We look for the biaxial strain in the (001) plane that brings the band gap of KNbO3 (cubic perovskite) to 1.461 eV within 0.007 eV, calculating with PBE in GPAW. Before these calculations, the crystal structures had been relaxed with PBEsol. Within this protocol, a run can be made at each of -2, -1, 0, +1 and +2 %, and at no setting outside this list.

A first calculation at 0 % returns 1.569 eV. A second run at +2 % is needed, as the value is too high and one point alone cannot show which way to go. It yields 1.464 eV. This is within tolerance: +2 % gives 1.464 eV, close enough to 1.461 eV. That concludes the search after two runs.